Which biaxial strain in the (100) plane gives Y2PCl3 (P4/mmm) a volume per atom of 25.830 Å³, to within 0.100 Å³? Calculations with PBE in SIESTA are used to find out. Consider only -4.5, -3, -1.5 and 0 %, since runs at any other setting are not possible here.

At 0 %, the calculation yields 27.252 Å³. With the value too high, the next setting is chosen on the side indicated by the fact that stretching a crystal usually gives it more volume. This is −3 %, and the result is 25.806 Å³.

This lies within the tolerance, and the search ends. The exact value 25.830 Å³ corresponds, by interpolation between runs, to about −2.95 %.